At which biaxial strain in the (001) plane does the strain normal to the plane of VW3 (Cmmm) come to 0.438 %, within 0.090 %? We settle this by calculations with PBE in SIESTA. Calculations are available only at the following settings: -1, -0.5, +0.5 and +1 %.

We begin at +1 % and obtain −0.908 %. The value so far is too low. Since a crystal that is stretched in a plane usually gets thinner across it, the next setting to try is +0.5 %, which gives −0.453 %. Drawing a straight line through the two most recent results, the target lies at roughly −0.48 %. At the nearest setting, −0.5 %, the result is 0.451 %. With that, the target is met within the tolerance, and the search ends.